To find out at which biaxial strain in the (001) plane the density of MnAlRu2 (Heusler) equals 9.150 g/cm³ within 0.010 g/cm³, a series of PET-OMat-S runs was made in UPET 0.3.1. Runs exist for -3, -2, -1 and 0 % and for no other settings.

At 0 %, the first result is 8.911 g/cm³. The value so far is too low. Since stretching a crystal usually lowers its density, the next setting to try is −2 %, which gives 9.075 g/cm³.

Going by a straight line through the last two runs, the target should be at about −2.9 %. Running at the nearest setting, −3 %, gives 9.151 g/cm³. This is close enough to the target of 9.150 g/cm³, and the search ends after three runs.